### Tuning the minimum direct gap of SrS (rock salt) by biaxial strain in the (001) plane

Task: find the biaxial strain in the (001) plane at which the minimum direct gap of SrS (rock salt) reaches 2.802 eV, within 0.006 eV. Calculations with PBEsol in Quantum ESPRESSO answer this. Permitted settings for the runs are -1.5, -0.75, 0, +0.75 and +1.5 %. Intermediate values are not available.

At 0 %, the result is 2.770 eV. The value is below target. To find the direction, the next run is at −1.5 %: 2.683 eV. A linear estimate from the last two runs puts the target at about +0.55 %. The run at +0.75 %, the closest setting, gives 2.786 eV. Right direction, too short a step. At +1.5 % the result is 2.802 eV. With this result inside the tolerance, the search ends. It took four runs.